Which of 11 crystals of four elements has a volume per atom of 23.8 Å³, within 0.6 Å³? We calculate the volume per atom with PBEsol in VASP, one candidate at a time. We already know the mean atomic mass of all candidates, as the following table shows.

| candidate | mean atomic mass (u) |
|---|---|
| Sc6AlInN8 (P2) | 32.7 |
| BaCaAu2Si2 (Pmm2) | 104.6 |
| YGe3H3O6 (R3m) | 31.2 |
| TiNb3CN3 (R3m) | 47.6 |
| Na2LiBr2Cl (P3m1) | 41.4 |
| Ti2TaNbSi8 (Pm) | 49.5 |
| AlGaIn4N6 (Cm) | 53.3 |
| HfZnO2F2 (R3m) | 52.3 |
| AlGa7Sb3As5 (Pm) | 78.4 |
| Cd5HgTe5Se (Cm) | 123.3 |
| Al3AgAs2Se2 (P-4m2) | 62.1 |

We can use what earlier results tell us about crystals of four elements. In these, the ones with a higher mean atomic mass mostly also have a larger volume per atom, and this steers the search.

Our first calculation is for TiNb3CN3, with a result of 10.4 Å³. We are too low, which points to a crystal with a higher mean atomic mass. With 104.6 u, BaCaAu2Si2 fits, and it gives 24.2 Å³. This is the crystal we were looking for.